This section determines the share of P replaced by As at which CdGeP2 (I-42d) has a volume per atom of 22.47 Å³, within 0.10 Å³, using PET-MAD-S 1.6 in UPET. At present, runs can be set up at 0, 25, 50, 75 and 100 % only.

Starting at 50 %, the calculation yields 23.82 Å³. This is above the target, and one run does not show which way to go, so a second run is made at 75 %. It gives 24.52 Å³. Drawing a straight line through the last two results puts the target near 2 %, so the next run is at 0 %. It gives 22.50 Å³. With this, the search is complete after three runs.